## Screening films that contain chlorine for a chosen ionisation energy

Which of 14 films that contain chlorine has an ionisation energy of 4.911 eV, within 0.100 eV? The search answers this by calculating one candidate at a time with PBE0@PBE in GPAW. The crystal structures had been relaxed with PBEsol before these calculations.

Earlier calculations give the band gap for every candidate. They are listed below.

\begin{tabular}{lrrr}
\hline
candidate & crystal structure & film & band gap (eV) \\
\hline
RbCl(001) & rock salt & 16.3 Å & 6.83 \\
Na2BrCl(110) & P4/mmm & 11.5 Å & 6.62 \\
BaCSNCl(010) & P2\_1/m & 9.2 Å & 5.95 \\
Li4PCl(11-20) & R-3m & 10.5 Å & 2.69 \\
KAgCl2(001) & – & 11 Å, K at the surface & 3.76 \\
Hg2P3Cl(001) & C2/c & 11.2 Å & 1.12 \\
K2PtCl6(110) & Fm-3m & 10.3 Å & 3.98 \\
LiAgCl2(001) & – & 11 Å, Li at the surface & 4.28 \\
Rb2LiRhCl6(10-10) & P-3m1 & 6.0 Å & 4.16 \\
BaCl2(010) & Pnma & 4.7 Å & 7.93 \\
Rb4HCl3(110) & P4/mmm & 6.5 Å & 4.56 \\
AgCl(001) & rock salt & 16.3 Å & 3.22 \\
NaAgCl2(001) & – & 11 Å, Na at the surface & 4.02 \\
Rb2K3Cl5(010) & C2/m & 5.3 Å & 6.20 \\
\hline
\end{tabular}

The choice of candidates is guided by earlier results. For films that contain chlorine, those with a larger band gap mostly have a higher ionisation energy.

Candidate 1 is Na2BrCl(110), with an ionisation energy of 7.894 eV. The result is too high. So the search turns to a smaller band gap. The choice is Li4PCl(11-20), at 2.69 eV. Its result is 4.892 eV. Li4PCl(11-20) gives 4.892 eV, close enough to 4.911 eV. No further candidate is needed.